Among 11 crystals of space group C2/m, we calculate the formation energy of one candidate at a time with r2SCAN in VASP 6.6.1, looking for one within 0.080 eV/atom of -1.291 eV/atom.

Previous calculations provide a starting point: the volume per atom of each candidate, shown here.

```
candidate  volume per atom (Å³)
LiAsSe2                  22.390
Y3ScGa2N6                12.410
Zr5HfN6                  11.974
GaIn2Te3                 28.742
HfWMo2N4                 10.480
ZrHf5N6                  11.581
Ti3NbO8                  10.824
TiNb4CN4                 10.633
Y6ScInN8                 14.015
Zn3CoF8                  11.584
Ca2HgC3N6                14.424
```

Among crystals of space group C2/m, a larger volume per atom has mostly gone together with a higher formation energy in earlier results. That helps decide which candidate to try. The search begins with ZrHf5N6, giving -1.993 eV/atom. That is too low, so the next pick has a larger volume per atom: Ca2HgC3N6, at 14.424 Å³. It gives -0.574 eV/atom. The linear estimate from the last two results is a volume per atom of about 12.987 Å³. That makes Y3ScGa2N6, with 12.410 Å³, the nearest remaining match, and it gives -1.317 eV/atom. So Y3ScGa2N6, with -1.317 eV/atom, is a crystal that meets the target. It took three runs.